# Searching crystals that contain silicon for a chosen density

The task: find, among 11 crystals that contain silicon, a crystal whose density is 3.421 g/cm³, within 0.200 g/cm³. Each candidate gets its own PBE calculation in VASP.

The mean atomic mass is known for all candidates. The table collects it.

```
candidate            mean atomic mass (u)
Si3S2 (Im-3m)                          30
Si2BiTe5 (R-3m)                       113
CaSi3N2 (P-4m2)                        25
KSc3Si4 (Im-3m)                        36
Ru2SiGe3 (P4/mmm)                      75
SrSi (Cmcm)                            58
W2Si (antifluorite)                   132
Si3C4 (C2/m)                           19
CaSi2S2 (P4_2/nmc)                     32
SiC (Imm2)                             20
Zr3Si2F (P6/mmm)                       58
```

The choice follows a trend seen in earlier results for crystals that contain silicon. Those with a higher mean atomic mass mostly have a higher density.

Our first choice, SiC, yields 3.168 g/cm³. The value is too low. Next comes CaSi3N2, whose mean atomic mass of 25 u is higher, and it gives 2.627 g/cm³. Against the rule of thumb, CaSi3N2 leaves us further from the target, which shows the limits of the mean atomic mass as a guide. We need a higher value, so we choose CaSi2S2, with a higher mean atomic mass of 32 u. Its result is 2.165 g/cm³. CaSi2S2 goes the wrong way. The rule of thumb fails here, and other factors besides the mean atomic mass matter. We need a higher value, so we choose KSc3Si4, with a higher mean atomic mass of 36 u. Its result is 2.994 g/cm³. The result falls short, so we pick SrSi, whose mean atomic mass is higher at 58 u. We obtain 3.466 g/cm³. This is the crystal we are looking for, so the search stops here.